This section looks for the biaxial strain in its plane that brings the maximum zone-centre phonon frequency without LO shift of VWS4 (single layer) to 383.2 cm⁻¹ within 0.8 cm⁻¹. Each run is a SevenNet-0 calculation in SevenNet 0.13.0. You can pick from 0, +0.8, +1.6 and +2.4 %, and no other settings are possible for the runs.

The first run, at +0.8 %, gives 390.1 cm⁻¹. Too high so far. To see which way the value moves, we try +2.4 % and get 381.6 cm⁻¹. With the target between the results at +0.8 % and +2.4 %, the next setting is +1.6 %, which gives 385.8 cm⁻¹. Between +1.6 % and +2.4 % there is no further setting to try, and neither of them lands within the tolerance of the target. Of the two, +2.4 % comes closest with 381.6 cm⁻¹. If we draw a straight line between the results, 383.2 cm⁻¹ is reached at about +2.10 %.

All runs from this page are collected below, in the order in which they were done.

```
strain (%),"max. phonon at Γ, no LO shift (cm⁻¹)"
0.8,390.1
2.4,381.6
1.6,385.8
```